Which of 10 crystals that contain hafnium has a band gap of 1.53 eV, within 0.09 eV, is determined by calculating the band gap of one candidate at a time with G0W0@PBEsol in VASP. Geometries were taken from a prior relaxation with PBE+D3(BJ).

The candidates and their known mean atomic mass are listed below.

| candidate | mean atomic mass (u) |
|---|---|
| Hf2Se3S (P3m1) | 104.3 |
| ZrHf2Se2S4 (C2/m) | 81.6 |
| HfSnSe3S (P3m1) | 94.4 |
| Hf2SnSe6 (P-3m1) | 105.5 |
| HfS2 (Pa-3) | 80.9 |
| MgHfO3 (P4mm) | 50.2 |
| HfSO (P-4m2) | 75.5 |
| HfS2 (I-42d) | 80.9 |
| ZrHf2TeSeS4 (Cm) | 87.0 |
| ZrHf2S6 (P-3m1) | 71.2 |

Earlier results for crystals that contain hafnium show that those with a higher mean atomic mass mostly have a smaller band gap. This guides the choice of candidates. ZrHf2TeSeS4 is calculated first. Its band gap is 0.97 eV. This is below the target, so a crystal with a lower mean atomic mass is taken next: HfS2 (Pa-3), with a mean atomic mass of 80.9 u. It gives 1.13 eV. Joining the two latest results by a straight line gives a mean atomic mass of roughly 65.7 u for the target. Among those left, ZrHf2S6, with 71.2 u, lies nearest. Its result is 1.56 eV. With this result the target of 1.53 eV is met within the tolerance, and the search among the crystals ends here.